This search covers 9 crystals of three elements. It looks for a band gap of 1.787 eV, within 0.070 eV. Each run is a PBE calculation in FLEUR for a single candidate. The crystal structures had been relaxed with LDA before these calculations.

The following table gives each candidate with its mean atomic mass, known beforehand.

| candidate | mean atomic mass (u) |
|---|---|
| Hg4SeS3 (P3m1) | 122 |
| Al5InN6 (P-3m1) | 28 |
| NbSiO4 (Cmmm) | 31 |
| Zn3Te2Se (P3m1) | 88 |
| MnSiSb2 (P3m1) | 82 |
| GaInO3 (P6_3/mmc) | 47 |
| Ir3MoO8 (C2/m) | 67 |
| GaIn2P3 (Imm2) | 65 |
| AlGaS3 (R3c) | 39 |

Guide for the search: earlier results for crystals of three elements. In these, the band gap is mostly smaller where the mean atomic mass is higher. The first calculation is for Hg4SeS3. The result is 0.000 eV. The value lies below the target. So the next candidate should have a lower mean atomic mass. Ir3MoO8 is chosen, at 67 u. Its result is 0.000 eV. The last result is too low. A crystal with a lower mean atomic mass is next. This is Al5InN6, with a mean atomic mass of 28 u. It gives 3.207 eV. The last two results define a straight line. It reaches the target near a mean atomic mass of 45 u. GaInO3 is the nearest candidate left, at 47 u. It gives 1.806 eV. The tolerance is met. This crystal is the result of the search.